A search over pressure for a chosen density of P (R-3m)

Calculations with HSE06+D3 in VASP were used to determine at which pressure the density of P (R-3m) came to 2.7 g/cm³, within 0.1 g/cm³. Only the settings 0, 2, 4 and 6 GPa were available for the runs.

At 4 GPa, the first run gave 2.5 g/cm³. At this stage the result was too low. It is known that pressure raises the density, so the search moved to 6 GPa. There the value was 2.7 g/cm³. The result lay within the tolerance of the target, so the search for 2.7 g/cm³ was complete after two runs.